We have 12 crystals that contain lutetium. We want one with a band gap of 3.204 eV, give or take 0.100 eV. Each candidate is calculated separately with LDA in GPAW 26.7.0.

Before we start, let us look at what is known. Earlier calculations provide the mean nearest-neighbour distance of each candidate. The table lists them.

```
candidate      structure  mean nearest-neighbour distance (Å)
Lu3YPt4Sb4         P-43m                               2.7667
LuRu2Sn          Heusler                               2.7709
LuAu           CsCl type                               2.9821
LuB2              P6/mmm                               2.0856
LuNiSb      half-Heusler                               2.6428
LuYMgO4             I4mm                               1.9865
Lu2VAsO8           I-4m2                               1.7788
LuInCu2          Heusler                               2.7548
LuY3Ni4Sb4         P-43m                               2.6673
LaLuV2O8           I-4m2                               1.7947
La2LuScO6          P-6m2                               2.1437
LaLuO3              P3m1                               2.2485
```

Earlier results for crystals that contain lutetium show a trend. Those with a larger mean nearest-neighbour distance mostly have a smaller band gap. We use this to guide our choice.

Let us begin with LuNiSb. Its band gap is 0.222 eV.

This result is too low. So we pick a crystal with a smaller mean nearest-neighbour distance. We choose LuYMgO4, whose mean nearest-neighbour distance is 1.9865 Å. It gives 3.205 eV.

This crystal is the one we wanted. The search ends after two runs.